At which biaxial strain in the (001) plane does the band gap of In2SeS (Pmn2_1) reach 1.34 eV, within 0.01 eV? We answer this with calculations using PBE in VASP 6.6.1. Only a fixed set of settings is available. These are -1.6, -0.8, 0, +0.8 and +1.6 %.

We begin with -0.8 %. This gives 1.18 eV. The value falls short of the target. A second run is needed to see the trend. At +0.8 % we get 1.31 eV. The last change helped, but not enough. We go on to +1.6 %, which gives 1.36 eV. The settings +0.8 % and +1.6 % sit next to each other, and 1.34 eV lies between their results. The tolerance is not met by either. The nearest result is 1.36 eV, from +1.6 %. A straight line through both results crosses 1.34 eV at about +1.28 %.